# A target minimum direct gap among crystals of four elements

Task: pick out, from 13 crystals of four elements, one with a minimum direct gap of 1.47 eV (within 0.05 eV). The minimum direct gap comes from HSE06 runs in the unnamed plane-wave code, one crystal per run. Before these calculations, each crystal structure had been relaxed with rVV10. The table below gives the known mean atomic mass of each candidate.

| candidate | mean atomic mass (u) |
|---|---|
| SiPbTeC (R3m) | 93.72 |
| MgZn2Sn3O6 (P3m1) | 50.60 |
| ScGeSb3S7 (P3m1) | 58.94 |
| GeSnSeS3 (P3m1) | 61.08 |
| ScGe2SbS5 (P3m1) | 52.48 |
| WMo3Te4Se4 (P3m1) | 108.16 |
| WMoSeS3 (P3m1) | 75.82 |
| Ge4SnTe4S (R3m) | 95.17 |
| PdPtTe4O10 (P-1) | 60.74 |
| In3GeSbS7 (P3m1) | 63.61 |
| PbAs2Te2S2 (R-3m) | 96.62 |
| WMo3Te3Se5 (P3m1) | 104.11 |
| AlGaBN3 (Amm2) | 24.92 |

Earlier results for crystals of four elements show a pattern. Those with a higher mean atomic mass mostly have a smaller minimum direct gap. This guides our choice.

Start with AlGaBN3. The calculated minimum direct gap is 3.33 eV. Too high. The next candidate should have a higher mean atomic mass. We take SiPbTeC (93.72 u), which gives 0.90 eV. A straight line through the last two results puts the target at a mean atomic mass of about 77.58 u. Of the candidates left, WMoSeS3 comes nearest, at 75.82 u, and it gave 1.32 eV. The last two results, joined by a straight line, point to a mean atomic mass of roughly 69.43 u. Next: In3GeSbS7 (63.61 u), result 1.44 eV. In3GeSbS7 meets the target with 1.44 eV. The search took four runs.